For Ba2TiSnO6 (Fm-3m), the minimum optical phonon frequency should reach 110.40 cm⁻¹, give or take 0.70 cm⁻¹. The setting varied is the biaxial strain in the (110) plane, and each run uses PBE in VASP 6.6.1. Runs are available only at the following settings: 0, +0.75, +1.5 and +2.25 %.

Starting at 0 %, the calculation gives 114.83 cm⁻¹. A first run at the edge of the range gave too high a value. There is nothing further out to try, so the search moves inward to +0.75 %, which yields 110.49 cm⁻¹. That is within the tolerance, so the search ends here.